**A target maximum zone-centre phonon frequency without LO shift among crystals that contain copper**

Calculations with PET-OMat-S, run in UPET, are used here to find which of 11 crystals that contain copper has a maximum zone-centre phonon frequency without LO shift of 353 cm⁻¹, within a tolerance of 10 cm⁻¹, testing one candidate at a time.

The mean atomic mass of every candidate is already known and is listed in the table below.

| candidate | structure | mean atomic mass (u) |
|---|---|---|
| Al2CoCu | P4/mmm | 44 |
| Cu8Se3S5 | P3m1 | 57 |
| BaCoCuAs2 | I-4m2 | 82 |
| MgCu3O4 | Pm | 35 |
| CoCuRhMo | I-4m2 | 80 |
| Al3CuRu2 | P4/mmm | 58 |
| Cu2SO | R-3m | 44 |
| In2Cu2Bi | P3m1 | 113 |
| NiCuF4 | Cmmm | 33 |
| AlGaCu | R-3m | 53 |
| MgCuSeS | Pmm2 | 50 |

Previous results for crystals that contain copper point to a pattern. Those with a higher mean atomic mass tend to have a lower maximum zone-centre phonon frequency without LO shift, and this pattern steers the search. The calculation for BaCoCuAs2, the first candidate, gives 227 cm⁻¹. Too low, so we move to a lower mean atomic mass. The choice is AlGaCu, whose mean atomic mass is 53 u, and its result is 272 cm⁻¹. To bring the value up toward the target, we take MgCu3O4, with a lower mean atomic mass of 35 u. Its result is 551 cm⁻¹. A straight line through the last two results puts the target at a mean atomic mass of about 48 u. Of the candidates left, MgCuSeS comes nearest (50 u), and it gives 341 cm⁻¹. The last result lies below the target, which calls for a lower mean atomic mass. The candidate Al2CoCu, at 44 u, yields 354 cm⁻¹. The target of 353 cm⁻¹ has now been reached closely enough, and this crystal ends the search after five runs.